Tuning the density of CuRh (WC type) through the biaxial strain in the (0001) plane

To find the biaxial strain in the (0001) plane that brings the density of CuRh (WC type) to 11.176 g/cm³ within 0.030 g/cm³, a series of SCAN calculations was run in VASP 6.6.1. Calculations are, however, available only at -2, -1, 0, +1 and +2 %, so the answer must be drawn from these settings alone.

Starting at 0 %, one obtains 10.891 g/cm³.

Because stretching a crystal usually lowers its density, a value that is too low indicates which side of the range to explore. The next run, at -1 %, yields 11.023 g/cm³.

A straight line through the last two runs reaches the target at about -2.2 %. The nearest available setting is -2 %, which gives 11.165 g/cm³.

With the target met to within the tolerance, nothing further is required.